Aim: the pressure that brings the mean nearest-neighbour distance of MnFe6Pt (Cmmm) to 2.4576 Å, within 0.0010 Å. Method: PET-OMat-S in UPET 0.3.1. I can run the calculations only at the following settings: 0, 1.5, 3 and 4.5 GPa.

I start at 0 GPa. The result is 2.4675 Å. So far the value is too high. It is known that pressure usually brings the atoms closer together. I therefore choose 3 GPa as the next setting and obtain 2.4532 Å. I estimate the target at about 2.1 GPa with a straight line through the previous two runs. Running at 1.5 GPa, the nearest setting, I obtain 2.4600 Å. No available setting meets the tolerance. The target of 2.4576 Å lies between the results for 1.5 GPa and 3 GPa, which are neighbouring settings, but neither result is close enough. The closer of the two is 1.5 GPa, at 2.4600 Å. A straight line between the two results reaches 2.4576 Å at about 2.0 GPa.

The table below lists all runs described above, in the order in which I made them.

| pressure (GPa) | mean nearest-neighbour distance (Å) |
|---|---|
| 0 | 2.4675 |
| 3 | 2.4532 |
| 1.5 | 2.4600 |